Identifying a crystal with a specified effective electron mass among single layers

Among 9 single layers, one with an effective electron mass of 0.630 mₑ within 0.010 mₑ is sought. Each candidate is calculated separately using r2SCAN in VASP. The table below lists the minimum direct gap of each candidate, taken from earlier calculations.

```
candidate  minimum direct gap (eV)
SiPH6F                       5.731
MgI2                         4.712
PtTe2                        1.312
Bi4Te3Se3                    1.440
CdF2                         4.572
CdSnTe2                      1.517
GeO                          3.314
PdSe2                        1.677
Al4TeSe2S                    1.977
```

For single layers, earlier results indicate that the effective electron mass is mostly larger when the minimum direct gap is larger. This rule guided the next choice.

For the first candidate, PtTe2, the result is 0.383 mₑ.

Too low a value calls for a larger minimum direct gap. The next candidate, GeO with 3.314 eV, gives 0.633 mₑ.

This crystal is therefore the one that was looked for.